Candidate by candidate, PBE calculations in Quantum ESPRESSO test 11 films with (010) faces for an ionisation energy within 0.10 eV of 5.09 eV. Earlier calculations already give the mean nearest-neighbour distance of each candidate, listed below.

| candidate | crystal structure | film | mean nearest-neighbour distance (Å) |
|---|---|---|---|
| ZnGeN2(010) | Pna2_1 | 16.2 Å | 1.90 |
| Cd4Te3Se(010) | Cm | 4.6 Å | 2.70 |
| MgTiCu2O4(010) | C2/m | 4.6 Å | 1.85 |
| ZrO2(010) | P2_1/c | 7.9 Å | 2.03 |
| HfSiO4(010) | Cmmm | 6.6 Å | 1.84 |
| Cs2BrCl(010) | C2/m | 7.7 Å | 3.52 |
| Ga3In2P5(010) | Cm | 8.0 Å | 2.40 |
| TeO2(010) | P2_12_12_1 | 10.2 Å | 1.89 |
| Ta2O5(010) | Cmmm | 13.1 Å | 1.94 |
| SiO2(010) | Cc | 4.4 Å | 1.64 |
| TaVO5(010) | P2_1/m | 7.5 Å | 1.77 |

Among films with (010) faces, a larger mean nearest-neighbour distance mostly goes with a lower ionisation energy, according to earlier results. The search uses this to pick its next candidate.

SiO2(010) goes first, with an ionisation energy of 8.26 eV.

Too high. We turn to Cd4Te3Se(010), whose mean nearest-neighbour distance is larger at 2.70 Å, and obtain 5.63 eV.

That is too high, so we pick a crystal with a larger mean nearest-neighbour distance: Cs2BrCl(010), with 3.52 Å. It gives 5.15 eV.

This crystal fits the target, and the search finishes after three runs.